### Screening of crystals of space group Pmmm for a given maximum atomic spin moment

This search looks for a maximum atomic spin moment of 3.09 μB, within 0.07 μB, among 13 crystals of space group Pmmm. Each candidate is calculated in turn with PBE in GPAW. Structural relaxation preceded these calculations and used PBEsol. For each candidate, the density of states near the Fermi level is known from previous calculations. These values are shown below.

```
candidate	DOS within 0.2 eV of the Fermi level (states/eV per atom)
AlCoNiIr	1.2
CoNiPdPt	1.3
FeNi2Pt	1.0
MnFeCoNi	1.3
FeCoAuPd	0.8
FeCoNiPt	0.7
Mn2Zn4FePt	0.6
MnFeCoPd	0.9
Co2PdPt	1.1
Fe2Ni3Au3	1.2
MnFePdPt	1.1
FePd2Pt	0.9
Co2Ni4PdPt	1.4
```

In earlier results for crystals of space group Pmmm, a higher density of states near the Fermi level usually accompanies a smaller maximum atomic spin moment. Candidates are chosen with this in mind.

We start with FeCoNiPt, which gives 2.84 μB. The result undershoots. A lower density of states near the Fermi level should help, so we take Mn2Zn4FePt (0.6 states/eV per atom). It returns 3.09 μB. The search is complete after two runs, as this crystal meets the target within the tolerance.